**Screening of crystals that contain cobalt for a target density**

It is to be found which of 12 crystals that contain cobalt reaches a density of 10.92 g/cm³ to within 0.20 g/cm³. For this, EAM calculations in LAMMPS are run on one candidate at a time.

The mean atomic mass of each candidate is already known and is listed below.

| candidate | structure | mean atomic mass (u) |
|---|---|---|
| Fe5Co3 | Cmmm | 57 |
| Co7Pt | Fm-3m | 76 |
| Al6CoNi5 | P2/m | 43 |
| FeCoNi5Pt | Immm | 75 |
| Co5NiCu2 | P2/m | 60 |
| CoMo3 | Immm | 87 |
| Co5NiCu2 | P4/mmm | 60 |
| Co3NiCu4 | C2 | 61 |
| Co2NiPd | R-3m | 71 |
| FeCoNiPd | P4mm | 70 |
| AlCoCu2 | P-3m1 | 53 |
| Co2Cu | C2/m | 60 |

In choosing candidates, use is made of earlier results for crystals that contain cobalt, in which a higher density was mostly found where the mean atomic mass was higher.

A first calculation was made for Co3NiCu4, giving 8.91 g/cm³. Since the result was too low, Co7Pt was chosen next for its higher mean atomic mass of 76 u. A value of 11.00 g/cm³ was obtained. Since this crystal meets the target, it is taken as the result of the search, which required two runs.